### Searching crystals that contain oxygen for a chosen density

Here we look for a crystal with a density of 5.48 g/cm³, within 0.20 g/cm³, among 12 crystals that contain oxygen. One candidate at a time is calculated with vdW-DF-cx using SIESTA.

To guide the choice, the table below gives the known mean atomic mass for every candidate.

```json
[
  {"candidate": "GeO2", "structure": "P6_222", "mean atomic mass (u)": 34.88},
  {"candidate": "LiVO3", "structure": "R-3", "mean atomic mass (u)": 21.18},
  {"candidate": "ZrSnPb2O6", "structure": "I4mm", "mean atomic mass (u)": 72.03},
  {"candidate": "Pt4Se3SO4", "structure": "P3m1", "mean atomic mass (u)": 92.77},
  {"candidate": "MgGeO2", "structure": "Cmc2_1", "mean atomic mass (u)": 32.23},
  {"candidate": "TiO2", "structure": "P2_1/c", "mean atomic mass (u)": 26.62},
  {"candidate": "BiSbO4", "structure": "Cmmm", "mean atomic mass (u)": 65.79},
  {"candidate": "Na2ZnO2", "structure": "P2_1/c", "mean atomic mass (u)": 28.67},
  {"candidate": "SiO2", "structure": "P6_422", "mean atomic mass (u)": 20.03},
  {"candidate": "SrO2", "structure": "I4/mmm", "mean atomic mass (u)": 39.87},
  {"candidate": "Ca2LuTaO6", "structure": "P4/mmm", "mean atomic mass (u)": 53.21},
  {"candidate": "Ta3NbN4O4", "structure": "Cm", "mean atomic mass (u)": 62.98}
]
```

Here a trend helps: among crystals that contain oxygen, a higher mean atomic mass mostly goes with a higher density, according to earlier results. This guides which candidate to try next.

As a first try, ZrSnPb2O6 gives 8.36 g/cm³.

That is too high, so next is a crystal with a lower mean atomic mass: SrO2, at 39.87 u. It gives 4.73 g/cm³.

Next, we draw a straight line through the last two results. It meets the target near a mean atomic mass of 46.51 u, so we take Ca2LuTaO6, the closest remaining candidate at 53.21 u, and get 6.43 g/cm³.

After three runs, it is time to take stock. The rule behind the search, together with the results we have, places the wanted mean atomic mass between 39.87 u and 53.21 u. No candidate that is still untried lies in that range. Of everything computed, SrO2 came nearest, at 4.73 g/cm³.